Calculations with CP2K, using PBE, are employed to determine the strain along [11-20] under uniaxial stress at which the transverse strain of RbAlSiO4 (P6_3) equals −0.255 % to within 0.050 %. Calculations are, however, available only at -3, -1.5, +1.5 and +3 %, so the answer must be drawn from these settings alone.

We begin at −1.5 %, which gives 0.276 %. Because a crystal that is stretched in one direction usually shrinks across it, a value that is too high indicates which side of the range to explore. The next run, at +1.5 %, yields −0.277 %. The target of −0.255 % is thereby met to within the tolerance, and the search stops here. Interpolation indicates that exactly −0.255 % lies at about +1.38 %.